The task is to find the pressure that gives AlGaIn2N4 (P3m1) a lattice parameter c of 10.967 Å within 0.010 Å. Each run is a revPBE calculation in SIESTA 5.4.2. Runs are restricted to the following settings: 0, 3, 6, 9 and 12 GPa.

At 0 GPa, the first calculation gives 11.151 Å. So far the value is too high. The next setting follows from the fact that pressure usually shortens the lattice parameters, which points to 6 GPa. Its result is 11.021 Å.

Drawing a straight line through the last two results gives roughly 8.5 GPa. The next run is at 9 GPa, the nearest available setting, and gives 10.966 Å. The value is acceptably close to 10.967 Å, so no further runs are needed.